Locating a target electron affinity among films with (010) faces

Which of 13 films with (010) faces has an electron affinity of 4.41 eV, within 0.10 eV, was determined by calculating the electron affinity of the candidates one by one with PBEsol in SIESTA 5.4.2. Prior to these calculations, all structures were relaxed at the r2SCAN level. The band gap of each candidate, as known from earlier calculations, is listed in the following table.

| candidate | crystal structure | film | band gap (eV) |
|---|---|---|---|
| BaSnS2(010) | P2_1/c | 18.1 Å | 1.8 |
| AlGa2As3(010) | Cmc2_1 | 6.9 Å | 1.4 |
| SrSnS2(010) | P2_1/c | 5.8 Å | 1.7 |
| ScInN2(010) | Pmc2_1 | 12.2 Å | 1.2 |
| BaNiF4(010) | Cmc2_1 | 21.6 Å | 0.6 |
| YSc5N6(010) | Cmmm | 6.8 Å | 0.2 |
| AlGaIn4N6(010) | Cm | 15.3 Å | 0.7 |
| Nb2O5(010) | Pmmn | 19.3 Å | 1.1 |
| YSc2AlInN5(010) | Imm2 | 9.2 Å | 0.9 |
| ScAlN2(010) | Cm | 10.1 Å | 2.7 |
| AlGa2As2P(010) | Cm | 4.0 Å | 1.9 |
| TaAsO(010) | P2_1/c | 5.6 Å | 0.2 |
| AlGaIn2P4(010) | Cm | 6.0 Å | 0.6 |

The choice of the next candidate was based on earlier results for films with (010) faces, according to which a larger band gap is mostly accompanied by a smaller electron affinity.

The calculation for TaAsO(010), chosen as the first candidate, yielded 4.61 eV. A crystal with a larger band gap was required, since the result was too high. For BaNiF4(010), with 0.6 eV, the calculation yielded 4.98 eV. Contrary to expectation, the value obtained for BaNiF4(010) lies further from the target, showing that the band gap alone does not govern the outcome. The search was continued. A crystal with a larger band gap was required, since the result was too high. For YSc2AlInN5(010), with 0.9 eV, the calculation yielded 2.89 eV. A straight line through the last two results put the target at a band gap of about 0.7 eV. Of the candidates left, AlGaIn4N6(010) came nearest, at 0.7 eV, and gave 4.36 eV. Agreement within the tolerance was thereby obtained, and the search among the crystals was ended after four runs.